Si3Ge3N8 (P-6): finding the right biaxial strain in the (0001) plane for a target volume per atom

We want the volume per atom of Si3Ge3N8 (P-6) at 11.1 Å³, within 0.1 Å³, and need the biaxial strain in the (0001) plane that gets us there. Method: PBEsol, program: VASP 6.6.1. The available settings are limited to -3, -1.5, 0, +1.5 and +3 %, and the answer must be sought among these.

First run at 0 %: 11.4 Å³.

−1.5 % is the next setting to try, since the current value is too high and stretching a crystal usually gives it more volume. It comes out at 11.1 Å³.

This falls within the tolerance of the target, and the search ends after two runs.